Determination of the strain along [001] under uniaxial stress that gives Na2Bi2SeS3 (Imm2) the required transverse strain

The strain along [001] under uniaxial stress is varied until the transverse strain of Na2Bi2SeS3 (Imm2) equals 0.06 % to within 0.01 %. Each run is a calculation with PET-OMat-S+D3(BJ) in UPET 0.3.1. Runs can be carried out at -1.6, -0.8, +0.8 and +1.6 % only.

The search begins at +0.8 %, where the result is −0.05 %.
At this stage the result is too low. It is known that a crystal that is stretched in one direction usually shrinks across it. The search therefore moves to −1.6 %, where the calculated value is 0.12 %.
From the last two points, a linear estimate puts the target at roughly −0.75 %. Using −0.8 %, the nearest available setting, the calculation gives 0.06 %.
The result matches the target within the tolerance, and the workflow stops after three runs.